The task was to identify which of 15 crystals of space group Cm has a bulk modulus of 59.37 GPa within 5.00 GPa. The bulk modulus was computed successively for individual candidates with PET-MAD-S 1.6 in UPET. The volume per atom of each candidate, known from earlier calculations, is listed in the following table.

| candidate | volume per atom (Å³) |
|---|---|
| Ga4Te2Se3S | 28.2 |
| Nb3AsP2 | 16.5 |
| LuTa2AlSe8 | 26.4 |
| Zn5Te4Se | 27.3 |
| In5Ag4AuSn2 | 22.4 |
| Hg4Se3S | 28.9 |
| Zr2Ti3 | 20.0 |
| WMoAs2P2 | 16.0 |
| Zn2AlAgSe3S | 22.8 |
| Sn2Bi2Te5 | 35.4 |
| TaWMo2As6 | 18.1 |
| BaMgCl2F2 | 21.2 |
| Ga6PN5 | 12.6 |
| Ta2Nb2AsP3 | 16.3 |
| Zn2CdHgTe4 | 31.8 |

The choice of candidates was guided by earlier results for crystals of space group Cm, in which a larger volume per atom mostly goes with a lower bulk modulus. We began with Nb3AsP2, for which the bulk modulus is 164.50 GPa. With the value above the target, the search moved to Ga4Te2Se3S, a crystal with a larger volume per atom (28.2 Å³), which gives 27.37 GPa. A straight line through the two most recent results meets the target at a volume per atom near 25.5 Å³. The nearest remaining candidate, LuTa2AlSe8 with 26.4 Å³, gives 54.50 GPa. The result for LuTa2AlSe8, 54.50 GPa, lies within the tolerance, and the search ends after three runs.